We want the pressure at which HfSiC2 (P6_3mc) has a minimum direct gap of 0.95 eV, to within 0.01 eV, and we find it with LDA calculations in Quantum ESPRESSO 7.5. The crystal structures were relaxed beforehand with PBEsol, a different method from the one used for these values. The choice is limited to the settings that can actually be calculated, namely 0, 2.5, 5, 7.5 and 10 GPa.

At 2.5 GPa, the first calculation comes out at 1.02 eV. The value is above the target, and it is not yet clear which way the setting should change. At 7.5 GPa the result is 0.97 eV.

The linear estimate from the last two runs is about 9.5 GPa. The nearest setting to that is 10 GPa, and the run there gives 0.95 eV. That is within the tolerance, so the search ends here after three runs.

Here is the full list of runs, set out in the order in which they were made.

| pressure (GPa) | minimum direct gap (eV) |
|---|---|
| 2.5 | 1.02 |
| 7.5 | 0.97 |
| 10 | 0.95 |